Which of 10 crystals that contain silicon gives a maximum lasting d-shell moment of 0.120 μB? We accept results within 0.010 μB. Calculations use PBEsol+DMFT in w2dynamics 1.1.5 on the bands of Quantum ESPRESSO 7.5, one candidate at a time. The geometries come from an earlier relaxation with r2SCAN. DMFT describes the paramagnet at 600 K. We already have maximum instantaneous d-shell moments for all candidates from earlier calculations. They are listed below.

| candidate | structure | max. instantaneous moment of a d shell (μB) |
|---|---|---|
| NiPd2IrSi4 | Pm | 1.0 |
| Cr3Si | Pm-3n | 1.9 |
| Fe4Co2SiGe | P-4m2 | 2.7 |
| FeSi | P2_13 | 1.6 |
| CoNiPd2Si4 | Pm | 1.3 |
| FeSi | CsCl type | 1.6 |
| PdPtSi | half-Heusler | 0.8 |
| MoSi2 | Cmcm | 1.7 |
| ZrTiSi4 | Amm2 | 1.6 |
| TiTaSi | P4/nmm | 1.6 |

The choice is guided by earlier results for crystals that contain silicon. They show that a larger maximum instantaneous d-shell moment mostly comes with a larger maximum lasting d-shell moment.

First up is CoNiPd2Si4, with a maximum lasting d-shell moment of 0.084 μB.

This is too low. So we pick a crystal with a larger maximum instantaneous d-shell moment: FeSi (CsCl type), at 1.6 μB. It gives 0.119 μB.

The result is close enough to the target. So this crystal is the one we wanted.